Reaching a chosen elastic constant C33 in MgZnO2 (P4/mmm) by adjusting biaxial strain in the (001) plane

The question here concerns MgZnO2 (P4/mmm): what biaxial strain in the (001) plane brings its elastic constant C33 to 266.03 GPa, give or take 3.00 GPa? Calculations with PBEsol, carried out in Quantum ESPRESSO 7.5, provide the answer. For this question we are restricted to runs at -1.2, 0, +1.2 and +2.4 %.

A first calculation at +2.4 % returns 314.48 GPa.

An extreme setting was used for the first run, and the value it produced is too high. This leaves settings on one side only, and the natural next step is +1.2 %. That run gives 296.81 GPa.

If the last two results are joined by a straight line, the target falls at about -0.9 %. The closest setting on offer is -1.2 %, which gives 264.18 GPa.

The result is close enough to the target value of 266.03 GPa to fall within the tolerance, and the search is complete after three runs.